Matching a set density of states near the Fermi level within crystals that contain vanadium

The task is to find, among 11 crystals that contain vanadium, the one with a density of states near the Fermi level of 0.899 states/eV per atom within 0.020 states/eV per atom. Calculations with r2SCAN in VASP treat the candidates one by one.

Each candidate already has a calculated mean nearest-neighbour distance from earlier work, listed here:

| candidate | structure | mean nearest-neighbour distance (Å) |
|---|---|---|
| V2FeMo | Heusler | 2.559 |
| VRuSi2 | P4/mmm | 2.537 |
| TaNb2VN4 | P3m1 | 2.179 |
| V3Sb | Pm-3n | 2.527 |
| Ta5VN3 | Cm | 2.101 |
| Ta3VC4 | Pmmm | 2.181 |
| VPd | P4/mmm | 2.669 |
| Ti2VSiC4 | P3m1 | 1.944 |
| RbLaV2O6 | Fm-3m | 2.088 |
| VPdTe2S2 | P2/m | 2.453 |
| Ta3VN5 | Cm | 2.064 |

In earlier results for crystals that contain vanadium, the density of states near the Fermi level is mostly higher when the mean nearest-neighbour distance is larger. The candidates are chosen with this in mind.

1. The first candidate is V3Sb. Its density of states near the Fermi level is 0.525 states/eV per atom.
2. The result falls short of the target. The search moves to a larger mean nearest-neighbour distance and takes VPd (2.669 Å), which gives 0.895 states/eV per atom.

This crystal meets the target of 0.899 states/eV per atom, so no further candidate follows.